We determine the strain along [11-20] under uniaxial stress for which the volume per atom of CaZn10Cd (P6/mmm) comes to 17.55 Å³, within 0.01 Å³, by a sequence of calculations with MACE-MPA-0 in MACE. At settings other than 0, +1.2, +2.4 and +3.6 %, no runs could be done.

A first run is made at 0 %. It gives 17.40 Å³. The current result is too low, and stretching a crystal usually gives it more volume. This fixes the side on which the next setting is chosen. At +1.2 % the calculation gives 17.47 Å³. A straight line through the last two runs reaches the target at about +2.6 %. The nearest available setting is +2.4 %, which gives 17.55 Å³. This lies within the tolerance, and the search ends after three runs.